Among 9 crystals that contain oxygen, which one has a transverse speed of sound close to 3.80 km/s? We accept anything within 0.10 km/s. Each run is an LDA calculation in CP2K 2026.2.

From earlier calculations, we already know the volume per atom of each candidate. Here they are.

| candidate | structure | volume per atom (Å³) |
|---|---|---|
| BSbO4 | I-4 | 12.618 |
| TlBiO3 | cubic perovskite | 15.215 |
| TiCd2SnO6 | R3 | 12.061 |
| SnO | rock salt | 15.659 |
| BPO4 | I-4 | 10.140 |
| AlGaO3 | cubic perovskite | 9.282 |
| MgO | wurtzite | 11.718 |
| Ca4P2O | I4/mmm | 20.717 |
| MgTiO3 | R-3 | 9.997 |

Here is a rule of thumb for crystals that contain oxygen. When the volume per atom is larger, the transverse speed of sound is mostly lower. Earlier results support this, and we use it to choose.

1. Take SnO first. It gives 1.95 km/s.
2. The value is below the target. Next comes a crystal with a smaller volume per atom: AlGaO3, at 9.282 Å³. Its result is 3.84 km/s.

That is close enough to the target. This crystal is the one, and it took two runs to find.